Which of 14 crystals of four elements has a volume per atom of 12.258 Å³, within 0.200 Å³? The volume per atom is calculated for one candidate at a time with SevenNet-0 in SevenNet. The table below gives the known mean atomic mass of every candidate.

\begin{tabular}{lrr}
\hline
candidate & structure & mean atomic mass (u) \\
\hline
KZr2BiO6 & Pmm2 & 52.7 \\
LaScAl2O6 & Imm2 & 33.4 \\
Li3AlGa2S6 & C2/m & 31.6 \\
HfGe2SnO8 & P2/m & 47.5 \\
Fe5Co2NiPd2 & Amm2 & 66.9 \\
MgZnB4C4 & P2/m & 18.1 \\
Sr2NiTeO6 & P4/mbm & 45.8 \\
HgPb2Te2Se & P3m1 & 158.2 \\
HfTi2NbO8 & Pmmm & 41.3 \\
LuYSc2O6 & P-6m2 & 45.0 \\
Ni2PdIrSi4 & Pm & 66.0 \\
SrCaHf2O6 & P4/mmm & 58.1 \\
Li8GePbO8 & Amm2 & 25.7 \\
SrCaRu2O6 & I-42m & 42.6 \\
\hline
\end{tabular}

Within crystals of four elements, the volume per atom is mostly larger where the mean atomic mass is higher. Earlier results show this trend. It guides which candidate comes next.

The first candidate is Sr2NiTeO6. Its volume per atom comes out at 13.099 Å³. The result is above the target. The next candidate should have a lower mean atomic mass. SrCaRu2O6, at 42.6 u, gives 12.180 Å³. The crystal meets the target. No further candidates are needed.